**Worked problem: a target shear modulus among crystals of space group R3m**

Sought is a crystal among 11 crystals of space group R3m whose shear modulus lies within 4 GPa of 42 GPa. Calculations use PET-MAD-S 1.6 in UPET, one candidate after another. Given data: the mean nearest-neighbour distance of every candidate, taken from earlier calculations.

| candidate | mean nearest-neighbour distance (Å) |
|---|---|
| Ge2SnN4 | 1.979 |
| TiWPC | 2.229 |
| Al3Ga4P7 | 2.362 |
| HfNb2V2N5 | 2.137 |
| ZnGeN2 | 1.869 |
| GaAlAs2 | 2.457 |
| Mg3Pb5SeS7 | 2.838 |
| GaBAsN | 1.794 |
| Sr2CdPt | 3.001 |
| CdZnS2 | 2.385 |
| Al4As3P | 2.425 |

Since earlier results for crystals of space group R3m mostly pair a larger mean nearest-neighbour distance with a lower shear modulus, this trend directs the search.

The first candidate is Mg3Pb5SeS7, with a shear modulus of 33 GPa. The result lies below the target, so GaAlAs2, whose mean nearest-neighbour distance is smaller at 2.457 Å, is tried. It gives 40 GPa. That matches the target of 42 GPa, and the search stops after two runs.